**Finding the biaxial strain in the (110) plane that gives K2HF (P4/mmm) the density we want**

Which biaxial strain in the (110) plane gives K2HF (P4/mmm) a density of 1.993 g/cm³, to within 0.005 g/cm³? We find out by calculating with r2SCAN in the unnamed plane-wave code. The settings we can actually compute are 0, +1, +2 and +3 %, and that is the full list.

At 0 %, our first calculation gives 2.022 g/cm³. Right now we are too high. Here the physics helps: stretching a crystal usually lowers its density. That points us to +1 %, which gives 1.990 g/cm³. Close enough: the result sits within the tolerance, so the search ends here.